## Finding the biaxial strain in the (110) plane at which GaAs (zinc blende) reaches a target minimum optical phonon frequency

Here the biaxial strain in the (110) plane is varied until the minimum optical phonon frequency of GaAs (zinc blende) comes to 253.28 cm⁻¹, allowing 1.00 cm⁻¹ either way. Each run is a PBEsol calculation in GPAW. Of all the settings one might want, only -2, -1, +1 and +2 % can actually be computed.

A first run at -2 % comes out at 272.80 cm⁻¹. The first run used a setting at one end of the range, and its value came out too high. That leaves only the settings on one side, so the next run uses +1 %. It gives 260.49 cm⁻¹. Fitting a straight line to the last two runs gives roughly +2.8 %. Taking the nearest available setting, +2 %, the result is 252.95 cm⁻¹. That is within tolerance of the target, so the search stops here.